The aim is to establish, by HSEsol calculations in VASP, the pressure at which the band gap of ZnCu2GeSe4 (I-42m) equals 0.77 eV to within 0.01 eV. All structures were first relaxed at the r2SCAN level. Only the settings 0, 0.5, 1 and 2 GPa are available for calculation.

The initial run was made at 0 GPa and gave 0.75 eV. Starting from an extreme setting produced a value that is too low, so every remaining candidate lies on the opposite side. Running 0.5 GPa next yields 0.78 eV.

The value falls within tolerance, which concludes the search after two runs. Interpolation between the runs suggests that 0.77 eV exactly corresponds to about 0.333 GPa.